Calculations with SevenNet-l3i5 in SevenNet locate the biaxial strain in its plane that brings the mean nearest-neighbour distance of Sb2Te2Se (single layer) to 3.0141 Å, within 0.0007 Å. The computed data cover only the settings -0.5, 0, +0.5 and +1 %.

A first calculation at 0 % yields 3.0086 Å. The result is too low, and because stretching a crystal usually moves its atoms apart, the correction points toward +0.5 %. The run there gives 3.0120 Å.

By a straight line through the two latest runs, the target lies at about +0.81 %, so +1 % is next, giving 3.0154 Å. The target of 3.0141 Å lies between the results for the adjacent settings +0.5 % and +1 %, neither of which is within the tolerance. The search therefore ends without a match. The nearest result, 3.0154 Å, belongs to +1 %, and linear interpolation places the target at about +0.81 %.

A complete list of the runs, in the order made, follows.

```
strain (%)  mean nearest-neighbour distance (Å)
0                                        3.0086
0.5                                      3.0120
1                                        3.0154
```